Here the candidates are 10 films with (001) faces, and the target is an electron affinity of 4.6 eV within 0.1 eV. We compute it with PBEsol in SIESTA 5.4.2 for one crystal at a time.

Previous calculations have already given the band gap of all candidates, summarised below.

| candidate | crystal structure | film | band gap (eV) |
|---|---|---|---|
| Al2Ga2SiO8(001) | C2/m | 22.4 Å | 1.70 |
| BaLaHfBiO6(001) | – | 9 Å, Bi at the surface | 2.60 |
| BaSe(001) | rock salt | 6.6 Å | 2.38 |
| NaF(001) | rock salt | 11.6 Å | 6.07 |
| NaCl(001) | rock salt | 11.2 Å | 5.24 |
| LiGaO2(001) | I4_1/amd | 6.4 Å | 1.11 |
| GeTe(001) | rock salt | 8.5 Å | 0.41 |
| BaLaScHfO6(001) | – | 9 Å, Sc at the surface | 3.64 |
| PtP2(001) | Pa-3 | 5.7 Å | 0.51 |
| SnO2(001) | rutile | 9.6 Å | 0.29 |

Among films with (001) faces, a larger band gap has so far mostly gone with a smaller electron affinity. This guides the choice of the next candidate.

We start with NaCl(001) and obtain 1.3 eV. With the value too low, the next choice is LiGaO2(001), which has a smaller band gap of 1.11 eV and gives 4.6 eV. This crystal matches the target of 4.6 eV, and the search ends after two runs.